## Finding the share of N replaced by As that gives BN (zinc blende) a chosen entropy at 298 K

The aim here is an entropy at 298 K of 3.79 J/(K·mol of atoms) for BN (zinc blende), to within 0.60 J/(K·mol of atoms), by adjusting the share of N replaced by As. Each trial is a calculation with PET-OMAD-S in UPET 0.3.1. It helps to keep in mind that the calculations cover just 0, 25, 50, 75 and 100 %, and nothing beyond these settings.

The search opens at 75 %, with a result of 14.07 J/(K·mol of atoms). The value is above the target, but from one run we cannot yet tell which way the setting should change. A second run at 50 % gives 11.86 J/(K·mol of atoms). Still short of the target, we push on to 25 %. The run there yields 7.53 J/(K·mol of atoms). Drawing a straight line through the two most recent results points to about 3 %. We take the closest setting, 0 %, and get 3.60 J/(K·mol of atoms). This is close enough to the target of 3.79 J/(K·mol of atoms), so the search stops after four runs.

The table below lists every run described above, in the order in which it was carried out.

```
share replaced (%)  entropy at 298 K (J/(K·mol of atoms))
75                                                  14.07
50                                                  11.86
25                                                   7.53
0                                                    3.60
```